This search asks at which share of Si replaced by Sn the mean nearest-neighbour distance of Si3Ge (R3m) reaches 2.65 Å, within 0.02 Å. PBEsol calculations in the unnamed plane-wave code answer it. A run is possible at 0, 16.7, 50, 83.3 and 100 %, and at no setting in between or beyond.

Starting at 16.7 %, the calculation gives 2.40 Å. Since the value is too low and one run gives no direction, the next run goes to 50 %. It returns 2.51 Å. Drawing a straight line through the last two results, we expect the target at about 92 %. The run at 100 %, the nearest option, yields 2.70 Å. A linear estimate from the last two runs puts the target near 87 %. We run at 83.3 %, the closest setting available, and obtain 2.65 Å. The result is close enough to the target, and no further run is needed.